This search looked for the biaxial strain in the (100) plane that gave W4SeS7 (Cm) an effective hole mass of 0.78 mₑ, within 0.01 mₑ. The effective hole mass was calculated with PBE+D3(BJ), using GPAW 26.7.0. Calculations could be done only for the settings -3.6, -2.4, -1.2 and 0 %, and no values between or beyond these were available.

At 0 %, the first calculation gave 0.66 mₑ. With the first result too low at the outermost setting, only one direction was left to search. I then ran -1.2 %, and it gave 0.71 mₑ. From a straight line through the two most recent runs, the target lay at about -2.9 %. The next run was made at -2.4 %, the nearest available setting, and gave 0.78 mₑ. This was close enough to 0.78 mₑ: -2.4 % gave 0.78 mₑ, and the search was finished after three runs.